We sought the strain along [010] under uniaxial stress at which the transverse strain of AlGa3O6 (Cm) reaches 0.22 %, within 0.05 %, using PET-OMat-S+D3(BJ) calculations in UPET 0.3.1. Within this study, runs can be made at -2, -1, +1 and +2 % and at no other setting.

Starting from +2 %, we obtain -0.48 %. At this stage the result was too low. It is known that a crystal that is stretched in one direction usually shrinks across it, so -1 % was chosen next, giving 0.24 %. No further settings were tried, as this value falls within the tolerance. The search thus required two runs.